Which of these 9 crystals that contain phosphorus comes to an elastic constant C44 of 63.6 GPa, within 5.0 GPa? Each is calculated in turn with PBE using SIESTA 5.4.2.

The candidates and their mean nearest-neighbour distances, as found in earlier calculations, are these:

| candidate | structure | mean nearest-neighbour distance (Å) |
|---|---|---|
| LaP | rock salt | 3.03 |
| TiP | rock salt | 2.50 |
| BaCd2P2 | P-3m1 | 2.80 |
| B2PN | P3m1 | 1.70 |
| ZrP | rock salt | 2.64 |
| GaAlP2 | P-4m2 | 2.39 |
| BP | zinc blende | 1.98 |
| In4As3P | I-42m | 2.64 |
| AlGaSbP | R3m | 2.48 |

Previous work on crystals that contain phosphorus shows that their mean nearest-neighbour distances and elastic constants C44 mostly move in opposite directions, which guides the selection. For BaCd2P2, calculated first, the result is 31.7 GPa. This is too low, so a crystal with a smaller mean nearest-neighbour distance is next: ZrP, with 2.64 Å. It gives 50.5 GPa. The last two results, joined by a straight line, reach the target at a mean nearest-neighbour distance of about 2.53 Å. Next comes TiP, the closest left at 2.50 Å, which gives 56.2 GPa. A straight line through the last two results puts the target at a mean nearest-neighbour distance of about 2.32 Å. Of the remaining candidates, GaAlP2 comes nearest, with 2.39 Å, and it gives 60.2 GPa. With a value this close to the target of 63.6 GPa, this crystal is the answer, found after four runs.